At what share of Mg replaced by Cd does the mean nearest-neighbour distance of MgTe (R3m) reach 2.799 Å, within 0.001 Å? Calculations with r2SCAN in the unnamed plane-wave code answer this. The choice of setting is limited to 0, 16.7, 66.7, 83.3 and 100 %.

First run: 2.802 Å at 16.7 %. The result is too high. With only one point, the direction is unknown. A second run at 0 % gives 2.799 Å. The result meets the target within the tolerance. No further runs are needed.